Adjusting pressure to reach a chosen minimum direct gap in HfS2 (CdI2 type)

For HfS2 (CdI2 type), the minimum direct gap depends on the pressure. Runs with PBE+D3(BJ) in the unnamed plane-wave code find the pressure that gives 1.73 eV, within 0.02 eV. Calculations can be done at -1, 0, 0.3, 0.7, 1.5, 3, 5 and 7.5 GPa and at no other setting.

Start at 0 GPa. The run gives 1.80 eV.

The value is too high. One run does not show the direction. A second run at 0.7 GPa gives 1.74 eV.

The result is close enough to the target. No further run is needed.